# Pt (fcc): determination of the pressure that yields a specified density

Calculations with PBE in SIESTA were used to establish at which pressure the density of Pt (fcc) comes to 21.266 g/cm³, with a tolerance of 0.060 g/cm³. Of all conceivable settings, runs are possible only at 0, 5, 10 and 15 GPa.

An initial calculation at 0 GPa resulted in 20.828 g/cm³.

As the result is too low and pressure raises the density, the search was moved accordingly. With 5 GPa, 21.251 g/cm³ was obtained. This is within the tolerance of the target, and the search was ended after two runs.